Here we search for one setting. What pressure brings the lattice parameter c of GaAlAs2 (R3m) to 19.741 Å? We accept any result within 0.008 Å. The runs use UPET 0.3.1 with PET-OMat-S. Keep in mind that we cannot pick any setting we like. Runs exist for 0, 0.5, 1 and 1.5 GPa and nothing else.

Our starting point is 0.5 GPa. There the value is 19.839 Å. So far the value is too high. Since pressure usually shortens the lattice parameters, the search moves to 1 GPa. That run gives 19.788 Å. A linear estimate from the last two runs puts the target near 1.46 GPa. We take the closest setting we have, 1.5 GPa. The result is 19.740 Å. That does it. The setting 1.5 GPa gives 19.740 Å, which meets the target of 19.741 Å, after three runs.